There are 10 crystals of two elements to choose from. We want one whose linear thermal expansion coefficient at 300 K is 19 ×10⁻⁶/K, to within 1 ×10⁻⁶/K. The linear thermal expansion coefficient at 300 K is calculated for each candidate in turn, with VASP at the r2SCAN level. Earlier calculations cover the Debye temperature of each candidate. The values are collected in this table.

| candidate | structure | elastic Debye temperature (K) |
|---|---|---|
| Si3Pb | Fmm2 | 304.6 |
| Al2Cu | antifluorite | 517.8 |
| NbAl | Cmmm | 458.6 |
| SrSi2 | P4_332 | 371.9 |
| AlN | P4_2/mnm | 878.4 |
| InN | wurtzite | 384.4 |
| MoP | NiAs type | 629.1 |
| SnO2 | Pa-3 | 583.8 |
| SiC | zinc blende | 1196.2 |
| CaCl2 | Pnnm | 271.8 |

Earlier results for crystals of two elements show a trend. Those with a higher Debye temperature mostly have a smaller linear thermal expansion coefficient at 300 K. We use this to guide the choice.

For SnO2, the first candidate, we get 5 ×10⁻⁶/K. Since the value is too low, we look for a lower Debye temperature. CaCl2 has 271.8 K. It gives 19 ×10⁻⁶/K. This crystal meets the target of 19 ×10⁻⁶/K within the tolerance. We stop here, after two runs.